# Setting pressure for a target lattice parameter c in Ge5Sn3 (Pm)

Which pressure gives Ge5Sn3 (Pm) a lattice parameter c of 16.95 Å? The tolerance is 0.01 Å. Runs with PBEsol in the unnamed plane-wave code settle this. Each run must use one of the settings 0, 0.5, 1 and 2 GPa.

Run one is at 0 GPa. It gives 17.01 Å.

It is known that pressure usually shortens the lattice parameters. The value reached so far is too high. The next run therefore uses 0.5 GPa. Its result is 16.96 Å. This lies within the tolerance, and the search ends.